## Finding the biaxial strain in the (110) plane that gives ZrV2 (cubic Laves) the wanted in-plane stress

This search looks for the biaxial strain in the (110) plane that brings the in-plane stress of ZrV2 (cubic Laves) to 0.65 GPa, within 0.07 GPa, using PBEsol in Quantum ESPRESSO. Possible settings: -1, -0.5, +0.5 and +1 % only.

A first calculation at +0.5 % yields 0.29 GPa.

More stretching needs more tensile stress. With the current value too low, that points to +1 %, which gives 0.63 GPa.

Close enough to 0.65 GPa, and the search stops here.